### Looking through crystals of four elements for a set mean nearest-neighbour distance

Which of 14 crystals of four elements has a mean nearest-neighbour distance of 2.187 Å, within 0.020 Å? The mean nearest-neighbour distance is calculated with r2SCAN+rVV10 in the unnamed plane-wave code, one candidate at a time. Each candidate comes with a known mean atomic mass:

| candidate | structure | mean atomic mass (u) |
|---|---|---|
| Sr2ZrTiO6 | P4/mmm | 41.0 |
| MgZrGe2O5 | P3m1 | 37.9 |
| GaAsP2Te6 | R3 | 97.2 |
| Ba2SiN2Cl2 | C2/m | 57.4 |
| Y5Sc3In4N12 | I-4m2 | 50.3 |
| GaAg2BS4 | I-4 | 53.1 |
| Ba2TaFeO6 | Fm-3m | 60.7 |
| W4Te3Se3S2 | P3m1 | 118.3 |
| GaNi4Sn2Sb | I4/mmm | 83.0 |
| AlB2PN2 | Amm2 | 17.9 |
| LaSc2GaO6 | R3 | 39.5 |
| As4Te4SeS | P2/m | 92.1 |
| GaInSbN | Cm | 80.1 |
| Ni4AgSn2Sb | I4/mmm | 87.7 |

For crystals of four elements, the mean atomic mass and the mean nearest-neighbour distance tend to rise together. Earlier results show that a higher mean atomic mass mostly means a larger mean nearest-neighbour distance. The search follows that hint.

The first calculation is for AlB2PN2. It yields 1.572 Å. This is below the target. A candidate with a higher mean atomic mass should help, and GaInSbN has one, at 80.1 u. Its result is 2.187 Å. The result falls within the tolerance. This is the crystal the search set out to find.